Which of 10 crystals of space group P-4m2 has a density of 6.848 g/cm³, within 0.090 g/cm³? We answer this by calculating the density with r2SCAN+D3(BJ) in GPAW 26.7.0, one candidate after the other.

The following table gives the known mean atomic mass of each candidate.

| candidate | mean atomic mass (u) |
|---|---|
| Ga3CuP2S2 | 49.85 |
| CdZnS2 | 60.48 |
| Ga3CuP2Se2 | 61.58 |
| AlBN2 | 16.45 |
| Ga3CuP2Te2 | 73.73 |
| Ga2AsN | 57.09 |
| Cd2SeS | 83.96 |
| AlSbP2 | 52.67 |
| GeSiC2 | 31.18 |
| HgCdTe2 | 142.05 |

To choose the next candidate, the workflow relies on earlier results for crystals of space group P-4m2: in these, a higher mean atomic mass mostly comes with a higher density. Our first calculation, for Cd2SeS, gives a density of 5.251 g/cm³. That is too low, so the next candidate has a higher mean atomic mass: HgCdTe2, with 142.05 u. It gives 6.815 g/cm³. That settles it after two runs: this crystal is the one we were looking for.